## SrGaGeH (P3m1): the share of Ge replaced by Si required for a prescribed longitudinal speed of sound

For SrGaGeH (P3m1), we searched for the share of Ge replaced by Si yielding a longitudinal speed of sound of 4.4 km/s within 0.1 km/s, with each run calculated at the PET-OMAD-S level in UPET. Runs can be carried out only at 0, 33.3, 66.7 and 100 %, with no intermediate settings.

At 66.7 %, the initial run returns 4.7 km/s. As the value exceeds the target and one run alone gives no indication of direction, we tried 0 % next and obtained 4.2 km/s.

From a straight line through the last two points, the target should lie at roughly 27 %. The run at 33.3 %, the nearest setting available, yields 4.4 km/s. Since this is within the tolerance, the search is complete after three runs.

Each of the runs mentioned above appears in the table below, which preserves the order of execution.

\begin{tabular}{lr}
\hline
share replaced (\%) & longitudinal speed of sound (km/s) \\
\hline
66.7 & 4.7 \\
0 & 4.2 \\
33.3 & 4.4 \\
\hline
\end{tabular}